**On the biaxial strain in the (001) plane required for a given volume per atom of Mg2ZnO3 (I4/mmm)**

The aim is to find the biaxial strain in the (001) plane at which the volume per atom of Mg2ZnO3 (I4/mmm) equals 9.99 Å³, within a tolerance of 0.02 Å³. The calculations use PET-OMat-S in UPET 0.3.1. The set of settings at which calculations were possible is limited to 0, +0.75, +1.5 and +2.25 %.

A first run is made at +0.75 %, giving 9.93 Å³. The value obtained so far is too low. Since stretching a crystal usually gives it more volume, the next run uses +2.25 %, which gives 10.11 Å³. The last two results, joined by a straight line, indicate a setting of about +1.25 %. The next run uses the closest available value, +1.5 %, and gives 10.02 Å³. The search ends without a suitable setting. Although 9.99 Å³ lies between the results for +0.75 % and +1.5 %, which are adjacent among the available settings, both fall outside the tolerance. Of these, +1.5 % comes closest, giving 10.02 Å³, and a straight line between the two results would reach the target near +1.25 %.

All of the calculations mentioned in the preceding paragraphs are summarised below in chronological order.

```json
[
  {"strain (%)": 0.75, "volume per atom (Å³)": 9.93},
  {"strain (%)": 2.25, "volume per atom (Å³)": 10.11},
  {"strain (%)": 1.5, "volume per atom (Å³)": 10.02}
]
```